**The volume per atom of KAg3Se2 (C2/m) as a function of biaxial strain in the (010) plane: locating the target**

This part of the work searches over biaxial strain in the (010) plane for KAg3Se2 (C2/m) until its volume per atom matches 25.1 Å³ to within 0.1 Å³, using r2SCAN calculations in VASP 6.6.1. For now, the set of settings we can run is limited to -1.5, 0, +1.5 and +3 %.

We started at 0 % and got 24.2 Å³.

So far the result is too low. Since stretching a crystal usually gives it more volume, we moved to +1.5 % next, and that gave 24.6 Å³.

The linear estimate from the two most recent runs is about +3.4 %, so we went to the nearest available setting, +3 %. That gives 25.1 Å³.

With that inside the tolerance, we can stop. The search used three runs altogether.